Among 11 crystals of three elements, we look for a mean nearest-neighbour distance of 1.99 Å, allowing 0.03 Å. Candidates are calculated one after another with r2SCAN in VASP 6.6.1.

We list the known mean atomic mass for each candidate here.

```json
[
  {"candidate": "Nb2FeCo3", "structure": "P6_3/mmc", "mean atomic mass (u)": 69.74},
  {"candidate": "GeSiC2", "structure": "Pmm2", "mean atomic mass (u)": 31.18},
  {"candidate": "Cd4Te3Se", "structure": "I-42m", "mean atomic mass (u)": 113.93},
  {"candidate": "Pd4SiGe", "structure": "Pmmn", "mean atomic mass (u)": 87.73},
  {"candidate": "Cu2PbO2", "structure": "C2/c", "mean atomic mass (u)": 73.26},
  {"candidate": "HfAlC2", "structure": "P4/mmm", "mean atomic mass (u)": 57.37},
  {"candidate": "Mo6BC3", "structure": "Amm2", "mean atomic mass (u)": 62.25},
  {"candidate": "V4CN3", "structure": "Pm-3m", "mean atomic mass (u)": 32.23},
  {"candidate": "CuAu3Pd", "structure": "P3m1", "mean atomic mass (u)": 152.18},
  {"candidate": "VPdPt", "structure": "Pmmm", "mean atomic mass (u)": 117.48},
  {"candidate": "Ga5In3N8", "structure": "P3m1", "mean atomic mass (u)": 50.32}
]
```

Since earlier results for crystals of three elements mostly pair a higher mean atomic mass with a larger mean nearest-neighbour distance, we choose candidates accordingly.

The first result, for Cd4Te3Se, is 2.74 Å.

To bring the value down, the search moves to a lower mean atomic mass and takes GeSiC2 (31.18 u), which gives 1.78 Å.

By a linear estimate the target lies at a mean atomic mass of about 49.28 u. Ga5In3N8 (50.32 u) is the nearest candidate left and gives 1.98 Å.

This is the crystal we were after, which completes the search.